Search over biaxial strain in its plane for a target film height of Si3C5 (single layer)

Search over biaxial strain in its plane for Si3C5 (single layer). Target film height: 3.19 Å within 0.01 Å. Each run is a PBEsol calculation in Quantum ESPRESSO. The available settings are -1.6, -0.8, 0, +0.8 and +1.6 %. No others can be run.

The search starts at -0.8 %, which gives 3.21 Å. Above target. With one point the trend is unknown, so +0.8 % is tried next. Result: 3.15 Å.

By a straight line through the last two results, the target lies near -0.27 %. 0 % is the closest setting available. It yields 3.18 Å. This is close enough. The search is complete after three runs.